**Finding the biaxial strain in the (0001) plane that gives TaN (WC type) a chosen volume per atom**

At what biaxial strain in the (0001) plane does the volume per atom of TaN (WC type) come to 10.63 Å³, within 0.03 Å³? I answered this with MACE-MPA-0 calculations in MACE 0.3.16. Because the available runs cover just -3, -2, -1 and 0 %, the question can only be answered to the resolution of these settings.

A first run was made at 0 %, and the result is 10.86 Å³. It is known that stretching a crystal usually gives it more volume. As the result up to this point was too high, this pointed towards −1 %, which gave 10.71 Å³. A straight line through the last two runs reaches the target at about −1.5 %. The nearest available setting is −2 %, which gives 10.58 Å³. None of the available settings met the tolerance. The target, 10.63 Å³, lies between the results for −2 % and −1 %, two neighbouring settings, and −2 % comes closest with 10.58 Å³. Drawing a straight line between the two results gives an estimate of about −1.6 % for the target.

A summary of each run, in the sequence in which they were made, is given in the table below.

| strain (%) | volume per atom (Å³) |
|---|---|
| 0 | 10.86 |
| −1 | 10.71 |
| −2 | 10.58 |